Question: which biaxial strain in the (100) plane gives GaInSbP (Pmm2) a mean nearest-neighbour distance of 2.497 Å, to within 0.002 Å? Runs with Quantum ESPRESSO 7.5 at the PBEsol level settle it. We can run at -2.4, -1.2, 0, +1.2 and +2.4 % and at no other setting.

The run at 0 % comes first and gives 2.519 Å.

The current value is too high. Stretching a crystal usually moves its atoms apart, so -2.4 % is the next choice, and it gives 2.497 Å. The result is within tolerance, which ends the search after two runs.